## Screening crystals that contain hafnium for a target mean nearest-neighbour distance

PBEsol calculations in GPAW, one candidate at a time, are used to find which of 11 crystals that contain hafnium reaches a mean nearest-neighbour distance of 2.28 Å within 0.03 Å.

Known values of mean atomic mass for all candidates are given below.

| candidate | structure | mean atomic mass (u) |
|---|---|---|
| SrHfCl2 | P-3m1 | 84.3 |
| HfZnCdPd | Pmmm | 115.7 |
| HfTiO4 | P2_1 | 48.4 |
| HfMo | WC type | 137.2 |
| HfWSiC | R3m | 100.6 |
| HfNb3 | P-6m2 | 114.3 |
| KLaHf2O6 | I-42m | 63.1 |
| HfSnO4 | P-42_1m | 60.2 |
| NaSrHfNbO6 | F-43m | 47.8 |
| Hf2SiGeO8 | Immm | 48.8 |
| HfSe2 | fluorite | 112.1 |

For crystals that contain hafnium, earlier results link a higher mean atomic mass mostly to a larger mean nearest-neighbour distance. This guides the selection.

For HfMo, the first candidate, the mean nearest-neighbour distance is 2.78 Å. The result exceeds the target. Next is HfWSiC, with a lower mean atomic mass of 100.6 u, which yields 2.28 Å. This is the crystal sought, found after two runs.